# Determination of the biaxial strain in the (001) plane required for a target mean nearest-neighbour distance in SiO2 (rutile)

The mean nearest-neighbour distance of SiO2 (rutile) was calculated with DFTB+ at the non-SCC DFTB level for several values of the biaxial strain in the (001) plane, until a value of 1.754 Å was reached within 0.001 Å. The available settings are restricted to -0.8, 0, +0.8 and +1.6 %.

The first calculation, performed at +1.6 %, yielded 1.759 Å. The value obtained so far was too high. Since stretching a crystal usually moves its atoms apart, the search moved to 0 %, which gave 1.754 Å. With this value, the target is reproduced within the tolerance, and the search was terminated.